Using CP2K 2026.2 with PBEsol, we calculate the formation energy of 10 crystals of space group I4mm that contain oxygen one at a time, until one reaches -1.6321 eV/atom within 0.0500 eV/atom. For guidance, the known mean atomic mass of every candidate is listed here.

\begin{tabular}{lr}
\hline
candidate & mean atomic mass (u) \\
\hline
TiGeTeO2 & 56.0 \\
Sr3NbAlO7 & 41.2 \\
Sr3ZrIrO7 & 54.9 \\
BaSr2CaSb2O & 87.5 \\
KLaTiO4 & 41.4 \\
BaTiCuO4 & 44.7 \\
BaTiTeO2 & 69.0 \\
TaVO5 & 44.6 \\
TaNbO5 & 50.6 \\
BaSr3Sb2O & 94.2 \\
\hline
\end{tabular}

Among crystals of space group I4mm that contain oxygen, a higher mean atomic mass has mostly gone with a higher formation energy in earlier results, and the search uses this as a guide.

First up is TaNbO5: -2.6841 eV/atom.

Too low. Moving to a higher mean atomic mass, we try BaSr2CaSb2O (87.5 u) and get -1.5768 eV/atom.

The value lies above the target. Next is TiGeTeO2, whose mean atomic mass of 56.0 u is lower, and it gives -1.6273 eV/atom.

With this result, the crystal that was looked for is found after three runs.